This search covers 11 films that contain silicon. It looks for a work function of 4.79 eV, within 0.04 eV. Each run is an r2SCAN calculation in the unnamed code for a single candidate.

Known values of the mean nearest-neighbour distance from earlier calculations are listed for all candidates.

| candidate | crystal structure | film | mean nearest-neighbour distance (Å) |
|---|---|---|---|
| Y2Sc2Si3(11-20) | P-6m2 | 11.8 Å | 2.66 |
| NiPt3Si4(010) | P2_1/m | 5.3 Å | 2.31 |
| NiSi2(100) | I4/mcm | 11.0 Å | 2.33 |
| BaSi2(11-20) | CdI2 type | 8.2 Å | 2.76 |
| CoNi4Si5(001) | – | 14 Å, Co at the surface | 2.25 |
| NbSiC2(11-20) | – | 8 Å, Nb at the surface | 1.90 |
| VCoSi(110) | half-Heusler | 3.8 Å | 2.17 |
| TiSi2(010) | Immm | 8.5 Å | 2.59 |
| ThPd2Si2(100) | I4/mmm | 10.4 Å | 2.56 |
| ThGaSi(100) | I-4m2 | 8.3 Å | 2.64 |
| Hf3PdSi4(100) | – | 14 Å, Pd at the surface | 2.53 |

Earlier results for films that contain silicon show a trend. Those with a larger mean nearest-neighbour distance mostly have a smaller work function. This guides the choice of candidates. The first candidate is NiSi2(100). Its work function comes out as 5.04 eV. The value lies above the target. So the next candidate should have a larger mean nearest-neighbour distance. Hf3PdSi4(100) is chosen, at 2.53 Å. Its result is 4.78 eV. The tolerance is met. This crystal is the result of the search.